Screening crystals of three elements by formation energy

This part records a search among 11 crystals of three elements for a formation energy of -2.41 eV/atom, within 0.10 eV/atom. Each candidate was calculated on its own with PBE+U in VASP.

Earlier calculations give the volume per atom for all candidates. I list them below.

| candidate | structure | volume per atom (Å³) |
|---|---|---|
| Cr5Fe3O14 | P31m | 15.53 |
| MnGa2O4 | spinel | 11.29 |
| Eu2CdCu2 | P4/mbm | 25.48 |
| Gd4TbTl3 | I4/mcm | 29.64 |
| MnP2O7 | P2_1 | 12.48 |
| Fe2AgF6 | P4_2nm | 13.96 |
| Ba4Fe3F14 | P-62m | 16.29 |
| Gd2Ni3Ge5 | Ibam | 16.91 |
| VCdF5 | Cmcm | 15.19 |
| VSe2O6 | P2_1/c | 15.91 |
| Sr4V2O7 | Cmce | 15.01 |

Among crystals of three elements, the earlier calculations mostly pair a larger volume per atom with a higher formation energy. I applied this rule only to crystals of three elements when choosing the next candidate.

The search began with Eu2CdCu2, which gave a formation energy of -0.17 eV/atom.

To bring the value down, I turned to a crystal with a smaller volume per atom. That was Fe2AgF6, at 13.96 Å³, which gave -2.30 eV/atom.

A linear estimate from the last two results points to a volume per atom of about 13.37 Å³. Among those left, MnP2O7 with 12.48 Å³ comes closest, and its result was -2.39 eV/atom.

The value is close enough to -2.41 eV/atom, so this crystal is the one I wanted, found after three runs.